# Which of the films with (110) faces that contain chlorine has the wanted ionisation energy

This search goes through 10 films with (110) faces that contain chlorine to find one with an ionisation energy of 6.824 eV within 0.050 eV. Candidates are calculated one by one using PBE in VASP.

We start from the mean nearest-neighbour distance of each candidate, which earlier calculations provide. The table shows the values.

| candidate | crystal structure | film | mean nearest-neighbour distance (Å) |
|---|---|---|---|
| K2NaCl3(110) | I4/mmm | 9.3 Å | 2.924 |
| KNaCl2(110) | – | 8 Å, K at the surface | 2.846 |
| Cs2KScCl6(110) | Fm-3m | 15.7 Å | 2.781 |
| KCl(110) | CsCl type | 13.6 Å | 3.289 |
| Li2BrCl(110) | P4/mmm | 21.4 Å | 2.589 |
| LiCl(110) | rock salt | 9.1 Å | 2.450 |
| NaAgCl2(110) | – | 8 Å, Ag at the surface | 2.680 |
| Rb2BrCl(110) | P4/mmm | 11.6 Å | 3.454 |
| BaPbCl4(110) | – | 10 Å, Pb at the surface | 2.929 |
| K2BrCl(110) | P4/mmm | 6.6 Å | 3.196 |

Within films with (110) faces that contain chlorine, earlier results link the two properties. Crystals with a larger mean nearest-neighbour distance mostly have a lower ionisation energy, and we pick the next candidate with this in mind.

First we calculate K2NaCl3(110) and get 6.242 eV.

That is too low, so we move to a crystal with a smaller mean nearest-neighbour distance: Li2BrCl(110), at 2.589 Å. It gives 6.857 eV.

This is the one we were looking for, found after two runs.